The task is to find, among 12 crystals that contain gallium, one whose band gap equals 4.490 eV to within 0.100 eV. Candidates are calculated one after another with PBE, using Quantum ESPRESSO. Earlier calculations provide the formation energy of each candidate, as listed below.

| candidate | formation energy (eV/atom) |
|---|---|
| LaYAlGaO6 (R3) | -2.942 |
| ZnGaAgAs2 (P2/m) | 0.114 |
| Ga3InSb4 (P3m1) | -0.126 |
| ScGaN2 (Pmmn) | -0.927 |
| Mg2AlGaIn2O8 (Pm) | -2.188 |
| ScAl2GaN4 (P3m1) | -1.161 |
| GaInAs2 (P3m1) | -0.255 |
| AlGa3In2P6 (Cm) | -0.383 |
| GaIn3N4 (P3m1) | -0.001 |
| Ga2MoO6 (P4_2/mnm) | -1.764 |
| Al2Ga2BP5 (R3m) | -0.346 |
| Ga8SbAsP6 (Cm) | -0.351 |

Earlier results for crystals that contain gallium show that those with a higher formation energy mostly have a smaller band gap, and this guides the choice among the candidates. The first candidate is AlGa3In2P6, whose band gap comes out as 1.024 eV. The last result lies below the target, which points to a crystal with a lower formation energy. LaYAlGaO6, at -2.942 eV/atom, produces 4.547 eV. That matches the target of 4.490 eV, so this crystal is the one being looked for.